The aim was to find the share of Se replaced by Te for which W3MoSe3S5 (Pm) has a formation energy of -0.7620 eV/atom, to a tolerance of 0.0100 eV/atom. Calculations were carried out with rev-vdW-DF2 in VASP. Runs are available at 0, 33.3, 66.7 and 100 % and at no other settings.

An initial calculation at 66.7 % returned -0.6940 eV/atom.

The value is too high, and one point alone does not indicate the direction of the trend. A second run at 100 % gave -0.6312 eV/atom.

A linear estimate based on the last two runs places the target near 31 %. We therefore calculated at 33.3 %, the closest available setting, and obtained -0.7658 eV/atom.

The result is within the tolerance, and no further runs were needed. In total the search took three runs.

The runs set out above are listed again below, in the order in which they were completed.

| share replaced (%) | formation energy (eV/atom) |
|---|---|
| 66.7 | -0.6940 |
| 100 | -0.6312 |
| 33.3 | -0.7658 |